We seek the biaxial strain in the (0001) plane at which Ga5As2P3 (R3m) attains a density of 4.47 g/cm³, within 0.01 g/cm³, using PBE calculations in VASP 6.6.1. Calculations are, however, available only at -2.25, -1.5, -0.75 and 0 %, so the answer must be drawn from these settings alone.

A first calculation at -2.25 % produces 4.63 g/cm³. It is known that stretching a crystal usually lowers its density. As the result obtained so far is too high, the search moves accordingly to -1.5 %, where the value is 4.58 g/cm³.

On a linear estimate, the target should be met at approximately +0.15 %. The closest setting on offer is 0 %, and there the result is 4.47 g/cm³. The result lies within the tolerance, so no further runs are needed.